Finding the pressure that gives VFeSb (half-Heusler) the desired change in volume per atom

This section follows a search for the pressure that brings the change in volume per atom of VFeSb (half-Heusler) to -1.12 %, with a tolerance of 0.10 %, based on PBEsol runs in VASP 6.6.1. Runs are available at 2, 4, 6 and 8 GPa and at no other settings, which means the setting in question can only be one of these.

Starting at 6 GPa, the calculation gives -3.08 %. As the result is too low and the direction of change is not yet known, the next run is placed at 4 GPa, which yields -2.11 %. From a straight line through the last two runs, the target should be reached at about 2.0 GPa. The next run is therefore made at 2 GPa, the nearest setting available, and gives -1.09 %. Since the value is within the tolerance, the search ends at this run, having used three runs in total.